**Searching among films that contain arsenic for a crystal with a chosen ionisation energy**

Target for this search: an ionisation energy of 6.290 eV, within 0.030 eV, among 11 films that contain arsenic. Candidates are calculated in turn with HSE06@PBE in GPAW 26.7.0. The crystal structures used here had been relaxed beforehand with PBE.

Listed here is band gap for the candidates, as found in earlier calculations.

| candidate | crystal structure | film | band gap (eV) |
|---|---|---|---|
| Ga2AsP(100) | – | 8 Å, As at the surface | 2.2 |
| Al2Ga2AsP3(010) | Cm | 3.9 Å | 2.8 |
| CaZn2As2(10-11) | P-3m1 | 9.7 Å | 1.5 |
| In3AsP2(100) | I-4m2 | 4.3 Å | 2.3 |
| In3SbAs2(110) | – | 13 Å, Sb at the surface | 0.7 |
| Ga3As2P(010) | Imm2 | 6.0 Å | 1.0 |
| Ga3AlAs4(010) | Cm | 8.1 Å | 2.0 |
| Al2Ga3As3P2(100) | Imm2 | 6.0 Å | 1.0 |
| Al3Ga3Sb3As2P(10-10) | P31m | 6.3 Å | 0.9 |
| AlGa2As2P(100) | Imm2 | 6.0 Å | 1.0 |
| Ga4AsP2N(100) | – | 8 Å, N at the surface | 2.1 |

For films that contain arsenic, earlier results indicate that ionisation energy is mostly higher where band gap is larger. The search uses this to pick candidates.

For the first candidate, Ga3As2P(010), the ionisation energy comes out at 5.574 eV. The value lies below the target. A candidate with a larger band gap is needed. In3AsP2(100), at 2.3 eV, gives 5.620 eV. Since the result is too low, Al2Ga2AsP3(010) is chosen next for its larger band gap of 2.8 eV, and it gives 6.280 eV. At 6.280 eV, Al2Ga2AsP3(010) lies within the tolerance, so the search ends after three runs.